# Choice of the biaxial strain in the (110) plane for a given volume per atom of Fe (bcc)

The aim is to find the biaxial strain in the (110) plane at which Fe (bcc) has a volume per atom of 11.37 Å³, to within 0.02 Å³. Calculations use PBEsol in GPAW. Only the settings 0, +1, +2 and +3 % can be used.

We start at +1 %. The result is 11.11 Å³.

The value so far is too low. Since stretching a crystal usually gives it more volume, the next setting is +2 %. It gives 11.24 Å³.

A linear estimate from the last two runs puts the target near +3.0 %. We run at +3 %, the closest setting, and get 11.38 Å³.

This lies within the tolerance. The search stops here, after three runs.